This search runs through 12 crystals that contain molybdenum one at a time, calculating the elastic constant C11 with PET-OMat-S in UPET 0.3.1, until one gives 377.75 GPa within 20.00 GPa. Earlier calculations give the formation energy of each candidate:

<table>
<tr><th>candidate</th><th>formation energy (eV/atom)</th></tr>
<tr><td>TiAl5WMo (P4/mmm)</td><td>−0.17</td></tr>
<tr><td>Zr2TiMoN4 (P3m1)</td><td>−1.15</td></tr>
<tr><td>TaMoN (P3m1)</td><td>−0.49</td></tr>
<tr><td>Ta3Mo5 (Im-3m)</td><td>−0.15</td></tr>
<tr><td>TaMoN2 (P4/mmm)</td><td>−0.55</td></tr>
<tr><td>NbMo2CN2 (P3m1)</td><td>−0.53</td></tr>
<tr><td>NiMo2 (fluorite)</td><td>0.67</td></tr>
<tr><td>TiAl3Ni3Mo (R3m)</td><td>−0.34</td></tr>
<tr><td>NbAl2Mo3N6 (P3m1)</td><td>−0.68</td></tr>
<tr><td>ZrMoTe8 (P422)</td><td>−0.35</td></tr>
<tr><td>VMoB4 (P-6m2)</td><td>−0.52</td></tr>
<tr><td>HfMoN2 (P-6)</td><td>−1.05</td></tr>
</table>

Previous results on crystals that contain molybdenum indicate that the elastic constant C11 is mostly lower when the formation energy is higher. This trend directs the search.

1. The calculation for VMoB4 comes first and yields 559.16 GPa.
2. Too high. A crystal with a higher formation energy is chosen, Ta3Mo5 (−0.15 eV/atom), and gives 372.12 GPa.

The search ends with this crystal.